Films with (010) faces that contain copper with a chosen surface energy

Which of these 8 films with (010) faces that contain copper has a surface energy of 1.8 J/m², within 0.1 J/m²? Each candidate is calculated in turn, with PBE in Quantum ESPRESSO 7.5.

The table lists the mean nearest-neighbour distance of each candidate. The values come from earlier calculations.

```
candidate,crystal structure,film,mean nearest-neighbour distance (Å)
CuAsS(010),Pnma,3.8 Å,2.230
Al3CoCuRu(010),Amm2,4.1 Å,2.508
CoNiCu(010),Imm2,3.6 Å,2.418
Ti2Al3Cu(010),Cm,7.7 Å,2.625
CuAgS2(010),P2_1/c,9.5 Å,2.292
Cu2SnS3(010),Cc,17.4 Å,2.318
Cs2CuAgO2(010),C2/m,5.9 Å,2.195
TiCu2Mo(010),Pmn2_1,9.6 Å,2.540
```

Earlier data on films with (010) faces that contain copper help here. Those with a larger mean nearest-neighbour distance tend to have a higher surface energy. So the mean nearest-neighbour distance points to the next candidate.

Start with TiCu2Mo(010). Result: 1.3 J/m². The value falls short. The choice moves to a larger mean nearest-neighbour distance: Ti2Al3Cu(010), at 2.625 Å. It gives 1.8 J/m². This crystal matches the target 1.8 J/m². The search stops after two runs.